The question here is which of 10 crystals of four elements has a Debye temperature of 200.9 K, within 10.0 K. The Debye temperature was calculated with SevenNet-0 in SevenNet, for one candidate at a time.

From earlier calculations, the volume per atom of each candidate is known. We list these values here.

| candidate | volume per atom (Å³) |
|---|---|
| Ga3InSb2P2 (R3m) | 26.67 |
| Sn4Bi3SbO14 (R-3m) | 13.94 |
| Cs2Ni2PdSe4 (C2/m) | 28.51 |
| LiYTi2O6 (Pmn2_1) | 11.13 |
| Ba2SiN2Cl2 (C2/m) | 26.64 |
| KLaZr2O6 (P4/mmm) | 14.59 |
| Cs3Mg3BrCl8 (Cm) | 29.32 |
| Ba2LaVO6 (C2/m) | 15.62 |
| Ta2NbVO8 (C222) | 13.29 |
| MgZnCd2Se4 (R3m) | 27.56 |

Among crystals of four elements, a larger volume per atom mostly goes with a lower Debye temperature, according to earlier results. This guides which candidate to try next. Starting with KLaZr2O6, we obtain a Debye temperature of 526.4 K. Since the result is too high, we moved to a larger volume per atom and calculated Cs3Mg3BrCl8 (29.32 Å³), obtaining 180.0 K. A straight line through the last two results puts the target at a volume per atom of about 28.43 Å³. Of the candidates left, Cs2Ni2PdSe4 comes nearest (28.51 Å³), and it gives 115.8 K. The rule of thumb fails for Cs2Ni2PdSe4, whose result lies further from the target. The volume per atom alone does not determine the outcome, so we proceed with further candidates. Since the result is too low, we moved to a smaller volume per atom and calculated Ba2SiN2Cl2 (26.64 Å³), obtaining 191.3 K. That matches the target of 200.9 K, so this is the crystal sought, found after four runs.